Search among crystals of space group C2 for a target formation energy

The aim is to find, among 11 crystals of space group C2, one with a formation energy of -0.6194 eV/atom ± 0.0800 eV/atom. Candidates are calculated one by one with SevenNet-l3i5 in SevenNet.

Earlier calculations provide the mean nearest-neighbour distance for all candidates. They are listed here.

| candidate | mean nearest-neighbour distance (Å) |
|---|---|
| TaNbAg2O6 | 2.0087 |
| ZnCrSi | 2.4609 |
| TiGe4SnO12 | 1.7811 |
| Mg2C2S3O3 | 1.5554 |
| ZnAl2Te2Se2 | 2.5140 |
| In4SeS5 | 2.5971 |
| Zn2CuO3 | 1.9793 |
| Cu2As2O7 | 1.7540 |
| TiSi3O8 | 1.6432 |
| Zr3Ge3N8 | 1.9080 |
| Na2TaNbO6 | 2.0645 |

Among crystals of space group C2, earlier results link a larger mean nearest-neighbour distance to a higher formation energy in most cases. We use this to choose. First candidate: In4SeS5. Result: -0.5023 eV/atom. This is too high. A crystal with a smaller mean nearest-neighbour distance is next: ZnAl2Te2Se2, with 2.5140 Å. It gives -0.6484 eV/atom. This is the crystal sought. The search ends after two runs.